This record addresses the following question: at which biaxial strain in the (0001) plane does the in-plane stress of AlAuO2 (P6_3/mmc) reach −3.899 GPa, within 0.400 GPa? The answer is determined by calculations with PBEsol in GPAW 26.7.0. The search is restricted to the computed settings, namely -1, -0.5, +0.5 and +1 %.

Starting at +0.5 %, the value obtained is 1.835 GPa. As more stretching needs more tensile stress, and the value obtained so far was too high, the search continued with −0.5 %. The result was −1.912 GPa. On a straight line through the last two results, the target lies at approximately −1.03 %. At −1 %, the closest available setting, the value is −3.946 GPa. The search therefore ends, having required three runs in total.